Our candidates are 15 films with (010) faces. The goal is an ionisation energy of 4.69 eV, within 0.06 eV. Each calculation uses PBEsol in GPAW and covers one crystal.

Earlier calculations give the band gap of each candidate. Here they are.

| candidate | crystal structure | film | band gap (eV) |
|---|---|---|---|
| Pb6Te3Se2S(010) | C2/m | 13.2 Å | 0.666 |
| Si2CN4(010) | P2_1/m | 6.9 Å | 0.909 |
| TaNbO5(010) | Cm | 7.7 Å | 2.399 |
| AlB3As2P2(010) | Cm | 6.8 Å | 0.335 |
| Hg2SeS(010) | Cm | 10.6 Å | 0.734 |
| Si3Sn(010) | Fmm2 | 14.4 Å, H-capped | 0.418 |
| HfSnS3(010) | Pnma | 7.4 Å | 1.524 |
| RbInBr4(010) | P2_1/c | 3.6 Å | 2.301 |
| Ge2SeS(010) | Cm | 5.8 Å | 0.525 |
| SnS(010) | Pnma | 8.1 Å | 1.062 |
| Ca2Si2As3Br3(010) | Cm | 6.2 Å | 1.369 |
| Mg2SnO4(010) | Pbam | 4.9 Å | 2.969 |
| InTe(010) | C2/m | 4.4 Å | 0.756 |
| PdPtSe4(010) | P2_1/c | 5.9 Å | 0.968 |
| NaBiS2(010) | Fdd2 | 5.8 Å | 0.955 |

We can lean on earlier results for films with (010) faces. In those, crystals with a larger band gap mostly had a higher ionisation energy. The choice follows this trend.

Our first calculation is for NaBiS2(010). It gives 4.96 eV. That is too high. So next we pick a crystal with a smaller band gap: Pb6Te3Se2S(010), at 0.666 eV. It gives 4.71 eV. That is close enough to 4.69 eV. This crystal is the one we wanted.